### Which of the crystals that contain niobium has the desired longitudinal speed of sound?

We search among 14 crystals that contain niobium for one whose longitudinal speed of sound equals 6.7 km/s to within 0.1 km/s. Each candidate is calculated in turn, using SevenNet-l3i5 in SevenNet 0.13.0.

The volume per atom of every candidate is already known from earlier calculations, as the following table shows.

| candidate | structure | volume per atom (Å³) |
|---|---|---|
| Ta3NbC4 | P2/c | 11.301 |
| NbAlPb2O6 | Fm-3m | 12.517 |
| TaNb2CN2 | P-6m2 | 11.277 |
| NbWC | R3m | 13.633 |
| ZrNb3C2N2 | P-3m1 | 11.545 |
| Na2TaNbO6 | P4/mmm | 12.761 |
| Nb2WCN2 | Pm | 11.631 |
| Ti3NbCN3 | P4mm | 10.141 |
| NbCuO3 | R-3c | 11.449 |
| Sr2NbAlO6 | P4/mmm | 12.501 |
| TaNb2In | P2/m | 19.489 |
| NbCrN2 | R-3m | 9.685 |
| NbCoSi | half-Heusler | 15.149 |
| NbW4MoC6 | Cm | 10.681 |

The choice of candidates is guided by what earlier results show for crystals that contain niobium, namely that those with a larger volume per atom mostly have a lower longitudinal speed of sound. Our first calculation is for Ta3NbC4, and it returns a longitudinal speed of sound of 6.5 km/s. Since the value lies below the target, we turn to a crystal with a smaller volume per atom, namely NbW4MoC6 with 10.681 Å³, and obtain 6.6 km/s. With that, the search is over, since this crystal matches the target within the tolerance after two runs.